## Biaxial strain in the (0001) plane required for a given volume per atom of MgZnO2 (R3m)

Target: a volume per atom of 11.67 Å³ for MgZnO2 (R3m), within 0.03 Å³. Variable: biaxial strain in the (0001) plane. Method: PET-OMAD-S in UPET. For this search, runs are limited to -2.4, -1.2, 0, +1.2 and +2.4 %.

The search starts at 0 %, which gives 11.87 Å³. So far the result is too high. It is known that stretching a crystal usually gives it more volume. The next setting is therefore -2.4 %, and it yields 11.52 Å³.

The last two runs define a straight line that meets the target at about -1.4 %. At -1.2 %, the nearest setting available, the result is 11.69 Å³. With this result inside the tolerance of the target, the search is complete.